## Finding the share of Ga replaced by In that gives GaAlP2 (R3m) a chosen mean nearest-neighbour distance

For GaAlP2 (R3m), we searched for the share of Ga replaced by In at which the mean nearest-neighbour distance equals 2.4273 Å to within 0.0020 Å, using PBE as implemented in the unnamed plane-wave code. Only the settings 0, 33.3, 66.7 and 100 % are accessible in these calculations.

At 0 %, the first calculation yields 2.3834 Å.

Because the first run was made at an extreme setting and its value came out too low, the search can move in one direction only. With 66.7 %, the result is 2.4083 Å.

The last step went in the right direction but not far enough, so the next run goes further, to 100 %. It gives 2.4279 Å.

This is within the tolerance of the target, and the search ends here.